**Crystals of space group I4mm and their minimum optical phonon frequencies: finding the one we needed**

The question was which of 14 crystals of space group I4mm had a minimum optical phonon frequency of 234 cm⁻¹, within 6 cm⁻¹. We calculated the minimum optical phonon frequency one candidate at a time, with r2SCAN in the unnamed code.

The table below gave the bulk modulus for every candidate, taken from earlier calculations.

| candidate | bulk modulus (GPa) |
|---|---|
| Ca4BiAsO | 51 |
| HfTi2C2N | 260 |
| TiWGe | 194 |
| TiAlAg | 119 |
| ScIrSi3 | 139 |
| Ca4BiSbO | 47 |
| KNa2AgO2 | 43 |
| Ti2VC2N | 290 |
| Ca4BiPO | 53 |
| SrAuGe3 | 74 |
| Ti2NbC2N | 288 |
| LaGa3Rh | 92 |
| WSiGe | 210 |
| TiAlIr | 179 |

Earlier results for crystals of space group I4mm showed that those with a higher bulk modulus mostly had a higher minimum optical phonon frequency. We used that to guide the choice.

1. First up was HfTi2C2N. Its minimum optical phonon frequency was 182 cm⁻¹.
2. It was too low, so we went for a crystal with a higher bulk modulus. That was Ti2VC2N, at 290 GPa, and it came out at 236 cm⁻¹.

That result met the target, and we were done after two runs.